### Adjusting share of Al replaced by Sc to obtain a given longitudinal speed of sound for MgZnAl4O8 (F-43m)

The question taken up next concerns MgZnAl4O8 (F-43m): which share of Al replaced by Sc gives it a longitudinal speed of sound of 8.356 km/s, to within 0.060 km/s? It is settled by calculations with SevenNet-l3i5 in SevenNet. Calculations are available at 25, 50, 75 and 100 % and at no other settings.

Starting at 100 % gives a value of 7.745 km/s. Too low a value from the first run, made at the end of the available range, leaves only one direction open. The next run therefore uses 50 % and gives 8.239 km/s. Still short of the target after a step in the correct direction, the search continues at 25 %, which gives 8.561 km/s. Both 25 % and 50 %, adjacent in the list of settings, give results on opposite sides of the target of 8.356 km/s, and neither is close enough. The nearer is 50 %, with 8.239 km/s. Interpolating linearly between them gives about 41 %.